Finding the pressure that gives Si4GeSnC4 (P3m1) a target volume per atom

This search asks at which pressure the volume per atom of Si4GeSnC4 (P3m1) reaches 13.35 Å³, within 0.05 Å³. GFN1-xTB calculations in tblite 0.8.0 answer it. A run is possible at 0, 2, 4 and 6 GPa, and at no setting in between or beyond.

We start at 0 GPa and obtain 13.56 Å³. Because the value is too high and pressure lowers the volume per atom, the search chooses 2 GPa next. That run returns 13.33 Å³. This lies within the tolerance, so the search stops. Interpolated between the runs, exactly 13.35 Å³ corresponds to about 1.83 GPa.